I searched for the pressure at which the volume per atom of AlN (wurtzite) comes to 10.47 Å³, with a tolerance of 0.04 Å³, running PET-OMAD-S in UPET 0.3.1. My runs are limited to 0, 5, 10, 15 and 20 GPa, with nothing in between.

My first run was at 15 GPa, which gives 9.79 Å³. The result so far is too low, and pressure lowers the volume per atom. That points to 5 GPa, and the run there gave 10.21 Å³. A linear estimate from the last two runs gives roughly -1.2 GPa, so the next run was at 0 GPa, the closest I can do, with 10.47 Å³. So 0 GPa does it, with 10.47 Å³, close enough to 10.47 Å³. It took three runs.